Calculations with HSE06 in VASP were used to determine the strain along [110] under uniaxial stress at which the volume per atom of Ba2TiSnO6 (Fm-3m) reaches 13.075 Å³, within 0.010 Å³. No settings other than -4.5, -3, -1.5 and 0 % were considered in the calculations.

First, a run at 0 % is performed, giving 13.276 Å³. The next run used −3 %, which gave 13.082 Å³. This setting was chosen on the side indicated by physics, since stretching a crystal usually gives it more volume and the preceding value was too high. The target 13.075 Å³ is thereby reached within the tolerance, and no further runs were made.